The task was to set the pressure so that YbPd2Pb2 (I4/mmm) had a density of 10.960 g/cm³, within 0.030 g/cm³. Calculations with PBEsol in VASP answered it. The available settings were 0, 1.5, 3 and 4.5 GPa. No others could be used.

First we tried 1.5 GPa. That gave 11.189 g/cm³.

So far the result was too high. It is known that pressure raises the density. That pointed to 0 GPa as the next setting. The run gave 10.972 g/cm³. This lay within the tolerance of the target, so we stopped.